## Searching over biaxial strain in the (0001) plane for a target in-plane stress in Zr4AlCdC2 (P-6m2)

At which biaxial strain in the (0001) plane does the in-plane stress of Zr4AlCdC2 (P-6m2) come to −2.3 GPa, within 0.4 GPa? I answered this with PBE calculations in VASP. Runs can be done at -1.5, -0.75, +0.75 and +1.5 % and at no other setting.

The first run, at −1.5 %, gave −4.4 GPa. The current value is too low. More stretching needs more tensile stress, so I chose −0.75 % as the next setting. It gave −2.1 GPa. Since this lies within the tolerance, no further runs were needed. The search took two runs in total.